Screening crystals with the fcc structure by elastic constant C12

We want to find, among 15 crystals with the fcc structure, one with an elastic constant C12 of 93.47 GPa give or take 9.00 GPa. Each candidate is calculated in turn using Quantum ESPRESSO with PBE. Here is the mean nearest-neighbour distance for each candidate, as found in earlier calculations.

| candidate | mean nearest-neighbour distance (Å) |
|---|---|
| Re | 2.768 |
| Ti | 2.909 |
| Sc | 3.266 |
| Ir | 2.737 |
| Li | 3.060 |
| Cd | 3.191 |
| Tc | 2.736 |
| Pm | 3.641 |
| Y | 3.580 |
| La | 3.726 |
| Pt | 2.806 |
| Pb | 3.564 |
| Ge | 3.032 |
| Mg | 3.198 |
| Lu | 3.440 |

Earlier results for crystals with the fcc structure show that those with a larger mean nearest-neighbour distance mostly have a lower elastic constant C12. This guides which candidate to try next. The first candidate is Tc, and its elastic constant C12 comes out at 231.97 GPa. We need to come down, so we try Mg, whose mean nearest-neighbour distance of 3.198 Å is larger. The calculation gives 30.74 GPa. From the last two results, a linear estimate gives a mean nearest-neighbour distance of about 3.054 Å. Li, at 3.060 Å, is the closest remaining candidate, and the calculation gives 12.60 GPa. This did not go as the rule of thumb suggested: Li took us further from the target, so there is more to it than the mean nearest-neighbour distance. Since we fell short, the next choice is Ir, with a smaller mean nearest-neighbour distance of 2.737 Å. Its result is 232.66 GPa. Going by a straight line through the last two points, the target should sit at a mean nearest-neighbour distance of about 2.941 Å. The best match still available is Ti, with 2.909 Å. Its result is 95.38 GPa. This is the crystal we were looking for, and the search ends here.